For BaTiS3 (P6_3/mmc), we search for the pressure that gives a lattice parameter c of 5.74 Å within 0.01 Å. The calculations use PBE in Quantum ESPRESSO. Calculations are possible at 0, 1.5, 3, 4.5 and 6 GPa and at no intermediate or further settings.

The first run, at 0 GPa, gives 5.84 Å. So far the result is too high, and pressure usually shortens the lattice parameters. The search therefore continues with 3 GPa and obtains 5.74 Å. This is close enough to the target of 5.74 Å, which ends the search after two runs.